The task is to find the pressure at which TaNbC2 (P-6m2) has a mean nearest-neighbour distance of 2.1097 Å, to within 0.0030 Å. The mean nearest-neighbour distance is calculated with PBE in GPAW 26.7.0. Calculations can only be carried out at the following settings: 0, 5, 10 and 20 GPa.

Starting at 0 GPa, we obtain 2.1390 Å. It is known that pressure usually brings the atoms closer together. Since the value so far is too high, this points the search toward 5 GPa, and that setting gives 2.1236 Å.

A linear estimate based on the last two runs gives about 9.5 GPa. Running at the nearest setting, 10 GPa, yields 2.1095 Å. Since this value lies within the tolerance, no further run is needed.